**Control of the mean nearest-neighbour distance of Ba2SrCaTi4O12 (I4/mmm) by way of the biaxial strain in the (110) plane**

At which biaxial strain in the (110) plane does the mean nearest-neighbour distance of Ba2SrCaTi4O12 (I4/mmm) reach 2.1276 Å, within 0.0007 Å? Calculations with rigid-ion Morse in LAMMPS are used to find out. Runs can be performed at -2, -1, 0, +1 and +2 % and at no other settings.

The search begins at -2 %, which gives 2.0998 Å. So far the result is too low. It is known that stretching a crystal usually moves its atoms apart. The search therefore moves to 0 %, which gives 2.1201 Å. The last two runs, joined by a straight line, meet the target near +0.7 %. Of the available settings, +1 % is closest. It gives 2.1261 Å. The target has not yet been reached in this direction, so +2 %, further along, is tried next and gives 2.1295 Å. No setting meets the tolerance. The target of 2.1276 Å lies between the results for +1 % and +2 %, which are neighbouring settings, but neither result is close enough. The closer is +1 %, with 2.1261 Å. A straight line between the two results reaches the target at about +1.4 %.